Calculations with PBEsol in VASP 6.6.1 seek the pressure at which the volume per atom of K2TaCl6 (Fm-3m) equals 23.804 Å³, within 0.100 Å³. Calculations are available only at 0, 0.5, 1 and 2 GPa.

At 0 GPa, the first result is 26.014 Å³. The last result was too high. In general, pressure lowers the volume per atom. This led to 0.5 GPa as the next setting, with a result of 25.296 Å³. The last two runs define a straight line. It meets the target at about 1.54 GPa. The next run is at 2 GPa, the nearest setting. The result is 23.782 Å³. The result lies within the tolerance. No further runs were needed.